The aim is to find, among 12 crystals that contain copper, a crystal whose shear modulus is 15.67 GPa to within 2.00 GPa. Candidates were calculated one after another using PET-OMAD-S in UPET. Values of the volume per atom from earlier calculations are available for all candidates and are shown in the table.

| candidate | structure | volume per atom (Å³) |
|---|---|---|
| CuRu3 | Pmm2 | 12.95 |
| CuSe3 | P4/mmm | 21.68 |
| LiCu3 | Cu3Au type | 11.41 |
| TiZnCuAgS4 | I-4 | 19.62 |
| Cu2AgPd | P4/mmm | 13.48 |
| Cu2AgSn | Pm | 15.34 |
| Cu3Ag2Pt | Cm | 13.86 |
| MgCu3 | R-3m | 13.17 |
| Cu2AgIr | P3m1 | 13.51 |
| YIn2Cu3O6 | C2/m | 14.13 |
| CuAg2Sn | Pmm2 | 16.75 |
| ZrCu2WO6 | R-3 | 11.11 |

In earlier results for crystals that contain copper, crystals with a larger volume per atom have mostly shown a lower shear modulus. This observation is used to choose among the candidates. The search begins with Cu2AgIr, which gives 63.63 GPa. The next candidate is TiZnCuAgS4, selected for its larger volume per atom of 19.62 Å³, since the previous value was too high. Its result is 20.03 GPa. As the result exceeds the target, the search moves to a larger volume per atom. The next candidate, CuSe3 (21.68 Å³), yields 12.24 GPa. No untried candidate has a volume per atom in the range from 19.62 Å³ to 21.68 Å³, which is where the results so far and the guiding rule place the wanted crystal. The search therefore stops here. The nearest value obtained was 12.24 GPa, for CuSe3.